The question here is which of 10 crystals of space group P3m1 has a Debye temperature of 506 K, to within 10 K. I calculated the Debye temperature of the candidates one after another with SevenNet-0, using SevenNet.

The table below gives the known mean atomic mass of every candidate.

| candidate | mean atomic mass (u) |
|---|---|
| Mg3TeS2 | 44.1 |
| Hg6SeS5 | 120.2 |
| Zn2TeS | 72.6 |
| MgCdNF | 42.4 |
| ZnCdO2 | 52.4 |
| ZnHg2S3 | 93.8 |
| AlBAsN | 31.7 |
| AgRh2Ru | 103.7 |
| In4As3P | 89.4 |
| Al3InC2O2 | 31.5 |

Earlier results for crystals of space group P3m1 show that those with a higher mean atomic mass mostly have a lower Debye temperature. I used this trend to guide the choice of candidates. My first calculation was for ZnHg2S3, giving 179 K. The value falls short of the target. I therefore chose a candidate with a lower mean atomic mass, namely Al3InC2O2 (31.5 u), and obtained 499 K. With this result inside the tolerance, I identified this crystal as the one sought.